## Finding the biaxial strain in its plane at which ZrSnS4 (single layer) reaches a target mean nearest-neighbour distance

Question: what biaxial strain in its plane gives ZrSnS4 (single layer) a mean nearest-neighbour distance of 2.583 Å, within 0.001 Å? The runs below use MACE-MPA-0 as implemented in MACE. I can run calculations only at the following settings: -1, -0.5, 0, +0.5 and +1 %.

My first run is at -1 %. It gives 2.579 Å. Result so far: too low. It is known that stretching a crystal usually moves its atoms apart, which points to -0.5 %. That run gives 2.583 Å. That is within the tolerance, so the search ends here.